The search covers 12 crystals of space group Cm. Target: a mean nearest-neighbour distance of 2.4292 Å, within 0.0300 Å. Each run is one PET-OMAD-S calculation in UPET 0.3.1 for one candidate.

Each candidate has a known mean atomic mass, as follows:

\begin{tabular}{lr}
\hline
candidate & mean atomic mass (u) \\
\hline
ZnHg3S4 & 99.4 \\
AlIn5N6 & 57.1 \\
Y2Al3SiSn & 57.9 \\
Ba2Mg4Bi3As & 107.4 \\
Zn4Te3S & 84.5 \\
AlGaS3 & 38.6 \\
B5SbP6 & 30.1 \\
Mg4Te3Se & 69.9 \\
AlB4SbAs4 & 49.2 \\
Al4Ga2Sb3As3 & 69.8 \\
Zr2TaNbN4 & 64.0 \\
Zn2Cd3HgTe6 & 119.5 \\
\hline
\end{tabular}

Earlier results for crystals of space group Cm give a useful rule. A higher mean atomic mass mostly comes with a larger mean nearest-neighbour distance. So the mean atomic mass guides the choice. The first candidate is Zn2Cd3HgTe6. Its mean nearest-neighbour distance comes out at 2.7097 Å. Since the result is too high, we choose a crystal with a lower mean atomic mass. This is ZnHg3S4, at 99.4 u. Its result is 2.4310 Å. This is the crystal we wanted. It took two runs.